A target minimum direct gap among crystals that contain oxygen

We searched 13 crystals that contain oxygen for a minimum direct gap of 2.017 eV within 0.100 eV, calculating one candidate at a time with revTPSS in VASP. Prior to these runs, each structure was relaxed with HSE06. The known mean atomic mass of each candidate:

| candidate | mean atomic mass (u) |
|---|---|
| Ba2Sc3GaO8 (P3) | 43.37 |
| Ba2ScAl3O8 (P3) | 37.75 |
| Li2LaAlO4 (C2/m) | 30.47 |
| LaAlCu2O4 (C2/m) | 44.62 |
| Ba2Al3GaO8 (P3) | 39.52 |
| Ca4Bi2O (I4/mmm) | 84.90 |
| SrSnO3 (I4/mcm) | 50.87 |
| LaAlAu2O4 (C2/m) | 77.98 |
| ZrTi2SiO8 (Cmmm) | 28.59 |
| SnO2 (Pa-3) | 50.24 |
| Ba2Al3InO8 (P3) | 42.74 |
| CaSnO3 (I4/mcm) | 41.36 |
| ZnMoO4 (P2/c) | 37.55 |

For crystals that contain oxygen, earlier results mostly pair a higher mean atomic mass with a smaller minimum direct gap, and this guides the search.

Starting with LaAlAu2O4, the minimum direct gap comes out as 1.548 eV.

Too low. Next is SrSnO3, with the lower mean atomic mass of 50.87 u, giving 2.090 eV.

That matches 2.017 eV within tolerance, and this crystal is the one looked for, found after two runs.